Which pressure brings ZrHfSi2O8 (I-4m2) to the wanted maximum zone-centre phonon frequency without LO shift

I searched for the pressure at which the maximum zone-centre phonon frequency without LO shift of ZrHfSi2O8 (I-4m2) is 1016 cm⁻¹, give or take 7 cm⁻¹, using MACE-MPA-0 in MACE 0.3.16. For the setting itself, the options are limited to 0, 3, 6 and 12 GPa.

I started at 6 GPa, which gave 995 cm⁻¹. It came out too low. To find out which way to go, I ran 12 GPa as well and got 1030 cm⁻¹. Neither of the adjacent settings 6 GPa and 12 GPa gets within the tolerance, although 1016 cm⁻¹ lies between what they give. The best of them is 12 GPa, with 1030 cm⁻¹. By linear interpolation the target would be reached at about 9.6 GPa, which is not one of the available settings.